The question here is at which biaxial strain in the (001) plane the strain normal to the plane of Zn2Al5 (C2/m) reaches −2.12 %, within 0.40 %. I answered it with MACE-MPA-0 calculations in MACE 0.3.16. Results can be computed for -3, -1.5, +1.5 and +3 %, but not for any other setting.

The search begins at −1.5 %. Here the result is 1.86 %.

So far the result is too high. Since a crystal that is stretched in a plane usually gets thinner across it, the next setting should be +1.5 %. The run with +1.5 % gives −1.85 %. The target of −2.12 % is met within the tolerance. The search took two runs.